The aim is to find, among 11 crystals that contain lead, a crystal whose longitudinal speed of sound is 2.79 km/s to within 0.08 km/s. Each candidate is calculated in turn with PET-OMat-S using UPET.

For all candidates the mean atomic mass is known in advance, as shown in the following table.

| candidate | structure | mean atomic mass (u) |
|---|---|---|
| Ge3Pb | Cmcm | 106.27 |
| TaPb2BiS6 | C2/m | 99.67 |
| Cs4Sn3PbI12 | Pm | 130.89 |
| PtPb | NiAs type | 201.14 |
| Ti4AlPbC2 | P-6m2 | 56.21 |
| Zn3GaNi3Pb | Amm2 | 81.14 |
| MgZnPb2Te4 | Cm | 126.81 |
| Mn6GePb | P4/mmm | 76.18 |
| Pb4TeS3 | Pm-3m | 131.57 |
| RhPb | NiAs type | 155.06 |
| Mn2HgPb | P4/mmm | 129.42 |

For crystals that contain lead, earlier results show that the longitudinal speed of sound is mostly lower where the mean atomic mass is higher, so the search follows that trend.

For the first candidate, Zn3GaNi3Pb, the calculated longitudinal speed of sound is 3.67 km/s. That is too high, so the next candidate should have a mean atomic mass that is higher: Ge3Pb, with 106.27 u. It gives 3.54 km/s. As the result lies above the target, the search continues with Pb4TeS3, where the mean atomic mass is higher at 131.57 u, and obtains 3.26 km/s. Being too high, this calls for a candidate with a mean atomic mass that is higher. RhPb, at 155.06 u, gives 3.56 km/s. This is a step away from the target for RhPb, which the rule of thumb did not predict, so the mean atomic mass is not the whole story. The search continues with the remaining candidates. As the result lies above the target, the search continues with PtPb, where the mean atomic mass is higher at 201.14 u, and obtains 2.76 km/s. The calculation for PtPb gives 2.76 km/s, which satisfies the target, and the search ends after five runs.